# Which pressure gives AlB3N4 (Pmm2) the wanted density

This entry records a search over pressure for AlB3N4 (Pmm2). The target is a density of 2.620 g/cm³, within 0.010 g/cm³, and each run is a CHGNet 0.3.0+D3(BJ) calculation in the chgnet package. The available runs cover 0, 1, 2, 3 and 4 GPa and nothing in between.

The first run, at 0 GPa, gives 2.423 g/cm³. With the value too low, I used what is known from physics: pressure raises the density. That pointed me to 1 GPa, and the run gave 2.491 g/cm³. A linear estimate gives about 2.9 GPa. The nearest available setting is 3 GPa, and there the value is 2.616 g/cm³. This lies close enough to the target of 2.620 g/cm³, and I stopped after three runs.